At which pressure does the volume per atom of BaPbNCl (Pmm2) reach 23.9 Å³, within 0.2 Å³? r2SCAN calculations in VASP are used to find out. Runs are available only at 0, 1.5, 3, 4.5 and 6 GPa.

The search starts at 0 GPa, where the value is 27.3 Å³.

The current value is too high, and pressure lowers the volume per atom. This points to 3 GPa as the next setting. It gives 25.4 Å³.

A straight line through the last two runs reaches the target at about 5.4 GPa. The nearest available setting, 6 GPa, gives 24.0 Å³.

The search is complete after three runs, since this value is within the tolerance.